**A crystal with the target density among crystals of space group Cmmm**

Among 11 crystals of space group Cmmm, I searched for one whose density equals 3.8 g/cm³ to within 0.3 g/cm³, using PBEsol calculations in GPAW, one candidate at a time. Each candidate's mean atomic mass is known in advance, as shown in the table below.

| candidate | mean atomic mass (u) |
|---|---|
| TiNbAl6 | 37.8 |
| NaCoF4 | 26.3 |
| MnCd2Re5Ge4 | 125.1 |
| LaTaO4 | 64.0 |
| TaAsO4 | 53.3 |
| KTa2AgS6 | 70.1 |
| Cs6BrCl5 | 87.9 |
| InTl2I3 | 150.7 |
| AlGe | 49.8 |
| HfTiCu2Ge2 | 83.1 |
| YNiPt4 | 154.7 |

In earlier results for crystals of space group Cmmm, the ones whose mean atomic mass is higher mostly have a density that is higher. This trend, which I apply only within crystals of space group Cmmm, guided the choice.

The density of KTa2AgS6, the first candidate, is 5.7 g/cm³. To bring the result down, I turned to AlGe, which has a lower mean atomic mass of 49.8 u. Its result is 4.7 g/cm³. A linear estimate from the last two points gives a mean atomic mass of about 31.5 u, so I chose NaCoF4, whose mean atomic mass of 26.3 u is the nearest among the remaining candidates. This gives 3.4 g/cm³. A straight line through the last two results puts the target at a mean atomic mass of about 33.5 u. Of the remaining candidates, TiNbAl6 comes nearest (37.8 u), and it gives 4.0 g/cm³. The calculation for TiNbAl6 gives 4.0 g/cm³, which meets the target of 3.8 g/cm³.